### Which thickness of a film with (010) faces gives WP2 (Cmc2_1) the density of states near the Fermi level we want?

At which thickness of a film with (010) faces does the density of states near the Fermi level of WP2 (Cmc2_1) reach 0.797 states/eV per atom, to within 0.030 states/eV per atom? Calculations with PBEsol in GPAW can answer that. The calculations can only be run at a fixed set of settings: 5.6, 11.1, 16.7 and 22.3 Å.

Starting at 16.7 Å, the calculation gives 0.323 states/eV per atom. This lies below the target. A second run at 22.3 Å is needed to find the direction, and it gives 0.287 states/eV per atom. The last step went the wrong way, so the next run is on the other side, at 5.6 Å. It gives 0.814 states/eV per atom. Close enough: the search is complete.

The table that follows gathers every run in this search, from first to last.

| thickness (Å) | DOS within 0.2 eV of the Fermi level (states/eV per atom) |
|---|---|
| 16.7 | 0.323 |
| 22.3 | 0.287 |
| 5.6 | 0.814 |